We want the volume per atom of In4AsN3 (Amm2) to come to 18.74 Å³, give or take 0.05 Å³, and we look for the biaxial strain in the (010) plane that does this. Each run is a PBE calculation in Quantum ESPRESSO. Our choice is restricted to -2, -1, 0, +1 and +2 %, because these are the only settings at which a run can be done.

We begin with −2 %, which gives 18.56 Å³. The value so far is too low. Since stretching a crystal usually gives it more volume, the next run uses 0 %, which gives 18.99 Å³.

A linear estimate from the last two runs puts the target near −1.2 %. We run at −1 %, the closest available setting, and get 18.77 Å³. With this, we are within the tolerance of the target, and no further runs are needed.